Among 8 crystals that contain nickel, I searched for one with a formation energy of -0.64 eV/atom, within 0.03 eV/atom. The calculations used LDA in GPAW, one candidate per run.

Below is the mean atomic mass of each candidate, known before the search.

```json
[
  {"candidate": "TiCoNi2Si2 (Pmc2_1)", "mean atomic mass (u)": 46.73},
  {"candidate": "NiPdGe2 (P2_1/m)", "mean atomic mass (u)": 77.59},
  {"candidate": "CdNiPd2 (Pmm2)", "mean atomic mass (u)": 95.99},
  {"candidate": "Al3Ni2Ag (P4/mmm)", "mean atomic mass (u)": 51.03},
  {"candidate": "ZrNi2Si2 (I4/mmm)", "mean atomic mass (u)": 52.96},
  {"candidate": "NiAg (WC type)", "mean atomic mass (u)": 83.28},
  {"candidate": "Al2NiPt (Heusler)", "mean atomic mass (u)": 76.93},
  {"candidate": "NiAsS (P2_13)", "mean atomic mass (u)": 55.23}
]
```

The choice was guided by earlier results for crystals that contain nickel. In those, a higher mean atomic mass mostly came with a higher formation energy.

I started with Al3Ni2Ag, which gives -0.51 eV/atom.

The value is too high. Next came TiCoNi2Si2, with a lower mean atomic mass of 46.73 u. That gives -0.66 eV/atom.

That matches the target of -0.64 eV/atom. The search ends with this crystal, after two runs.